Using VASP 6.6.1 with optB86b-vdW, we determine the strain along [1-100] under uniaxial stress at which the volume per atom of CdS (wurtzite) comes to 25.29 Å³, allowing a tolerance of 0.01 Å³. Runs are limited to -2.25, -1.5, -0.75 and 0 %, and no intermediate settings are available.

The initial calculation at 0 % yields 25.44 Å³. Physically, stretching a crystal usually gives it more volume. As the value so far is too high, the next run was made with -0.75 %, which yields 25.39 Å³.

Drawing a straight line through the two most recent points gives about -2.25 % for the target. The closest setting we can use is -2.25 %, and it yields 25.29 Å³. With this, the target of 25.29 Å³ is met within the tolerance, and the search stops here.